I want the change in volume per atom of FeCoNiPt (Pmmm) to come to −2.10 %, within 0.10 %, and I search for the pressure that achieves this with MACE-MPA-0 calculations in MACE. Runs are available at 1.5, 3, 4.5 and 6 GPa and at no other setting.

I begin with 3 GPa, which yields −1.40 %.

The value is above the target. With a single run I cannot tell the direction, so I try 4.5 GPa next and get −2.06 %.

This is within the tolerance of the target, so I stop here after two runs.